Which of 11 crystals of space group Imm2 that contain phosphorus has a band gap of 1.311 eV, within 0.050 eV? The candidates are calculated one by one with LDA in GPAW.

Values of the mean nearest-neighbour distance, known from earlier calculations, are tabulated below for all candidates.

| candidate | mean nearest-neighbour distance (Å) |
|---|---|
| Al2GaBi2P | 2.4798 |
| In3As2P | 2.5509 |
| BaSrLi2P2 | 2.7378 |
| Ga3AsP2 | 2.3651 |
| TaNbP2 | 2.4987 |
| Al2GaSb2P | 2.4512 |
| Al2GaAs2P | 2.3825 |
| Nb2AsP | 2.5257 |
| Al3SbAsP | 2.4475 |
| Ga5As4P | 2.4053 |
| Ga4PN3 | 1.9896 |

For crystals of space group Imm2 that contain phosphorus, earlier results indicate that the band gap is mostly smaller where the mean nearest-neighbour distance is larger. The choice of the next candidate follows this.

Starting with Ga5As4P, the calculation gives a band gap of 0.680 eV.

The result lies below the target. Moving to a smaller mean nearest-neighbour distance, the next candidate is Ga3AsP2, at 2.3651 Å, and it gives 1.282 eV.

This crystal is therefore the one sought, and the search ends.